The biaxial strain in the (001) plane at which the Drude plasma energy of Ir (fcc) reaches 10.1 eV, within 0.1 eV, was determined from optB88-vdW calculations performed with SIESTA. The search is limited to the values -3, -1.5, 0, +1.5 and +3 %, at which calculations can be performed.

The search was started at +1.5 %, where 10.3 eV was found. The first result is above the target, so a second point at -1.5 % was calculated to find the direction of change. A value of 10.6 eV was obtained. A straight line through the last two runs reaches the target at about +3.5 %. The nearest available setting, +3 %, gave 10.1 eV. This is within the tolerance, and the search was therefore ended.